**Ru (hcp): energy above the undeformed crystal as controlled by shear strain ε_xz**

Using LDA in the unnamed code, the shear strain ε_xz was adjusted from run to run to bring the energy above the undeformed crystal of Ru (hcp) to 2.9 meV/atom, within 0.6 meV/atom. The available settings are limited to +0.29, +0.57, +0.86, +1.14, +1.43, +1.71 and +2 %.

The search begins at +1.43 %, which yields 7.1 meV/atom. The current value is too high, and the energy rises as the crystal is deformed further. The search therefore continued with +1.14 %, which produced 4.5 meV/atom. The direction was correct but the step too short. A run at +0.86 % returns 2.6 meV/atom. As this is close enough to the target of 2.9 meV/atom, no further runs were needed.